Problem: at which biaxial strain in the (0001) plane does the mean nearest-neighbour distance of SnSe2 (CdI2 type) reach 2.7140 Å, within 0.0010 Å? We answer this with MACE-MPA-0+D3(BJ) calculations in MACE. Calculations are available only at the following settings: -1.5, -1, -0.5 and 0 %.

A first calculation at 0 % returns 2.7222 Å. The value so far is too high. Because stretching a crystal usually moves its atoms apart, the next setting should lie on the side this indicates, so we try -0.5 %. It gives 2.7165 Å. That step went the right way but not far enough, so the next run is at -1 %, further on. It gives 2.7108 Å. Since -1 % and -0.5 % are neighbours and their results straddle 2.7140 Å without either falling within the tolerance, no available setting fits. The best we can do is -0.5 %, at 2.7165 Å. Drawing a straight line between the two results, the target is reached at about -0.72 %.